Below, 9 crystals of the CsCl type are examined one at a time until one has a shear modulus within 1.0 GPa of 15.1 GPa. Each shear modulus is calculated with SevenNet-l3i5 in SevenNet. Earlier calculations give the volume per atom for every candidate, as shown in the following table.

| candidate | volume per atom (Å³) |
|---|---|
| FeCo | 11.48 |
| AlRh | 13.58 |
| AlCo | 11.63 |
| SrHg | 32.54 |
| LiPd | 13.53 |
| ScRu | 16.61 |
| ScCd | 22.32 |
| InPd | 18.12 |
| AlIr | 13.73 |

Among crystals of the CsCl type, a larger volume per atom has mostly gone with a lower shear modulus in earlier results. We use this to pick the next candidate. The search begins with AlCo, and the result is 86.7 GPa. The value is too high, which points to a larger volume per atom. The next choice, SrHg at 32.54 Å³, yields 15.3 GPa. This crystal is the one the search was for. It took two runs to find it.